**Searching crystals of space group Pm that contain phosphorus for a target mean nearest-neighbour distance**

The runs below search 14 crystals of space group Pm that contain phosphorus for one with a mean nearest-neighbour distance of 2.3913 Å, within 0.0200 Å. Candidates are taken in turn, and each is calculated with PET-MAD-S 1.6 in UPET. Before any calculation of the target property, the mean atomic mass of every candidate was already available, as listed below.

| candidate | mean atomic mass (u) |
|---|---|
| NaLaZn3CdP4 | 59.4 |
| GaInAsP | 72.6 |
| AlGa7As5P3 | 61.4 |
| Al2In2As3P | 67.4 |
| Al4PN3 | 22.6 |
| AlIn5As5P | 83.9 |
| FeNiP2Br2 | 56.0 |
| AlGa3In4PN7 | 51.5 |
| Al7GaP8 | 31.6 |
| Ga6Sb3AsP2 | 76.7 |
| Cr3Ru3P2 | 65.1 |
| NaLaZn2Cd2P4 | 64.1 |
| GaIn3AsP3 | 72.8 |
| Ga8Sb2As3P3 | 69.9 |

For crystals of space group Pm that contain phosphorus, earlier results show that the mean atomic mass and the mean nearest-neighbour distance mostly rise together, with a higher mean atomic mass usually meaning a larger mean nearest-neighbour distance. This pattern guided which candidates were tried.

For GaInAsP, the first crystal tried, the result is 2.4516 Å. To bring the value down, the search turns to Al2In2As3P, which has a lower mean atomic mass of 67.4 u. Its result is 2.4694 Å. The result for Al2In2As3P moved away from the target, against the rule of thumb, which shows that the mean atomic mass is not all that matters. The search continues from here. Being above the target, this calls for a lower mean atomic mass. The next candidate is therefore AlGa7As5P3, whose mean atomic mass of 61.4 u leads to 2.3993 Å. With this the search ended, since this crystal meets the target of 2.3913 Å, after three runs in total.